Here we look for a biaxial strain in the (0001) plane that brings the mean nearest-neighbour distance of ZnS (wurtzite) to 2.3652 Å. The tolerance is 0.0020 Å. The runs use PBE in SIESTA. Pick from -2, -1, 0, +1 and +2 %. Those are the only settings we can run.

We start at 0 %. The result is 2.3522 Å. With the value too low, we look to what we know: stretching a crystal usually moves its atoms apart. This points to +1 %, which gives 2.3615 Å. That step went the right way, but not far enough. The next run is at +2 %, further on. It gives 2.3656 Å. Good, that is within the tolerance. No more runs are needed.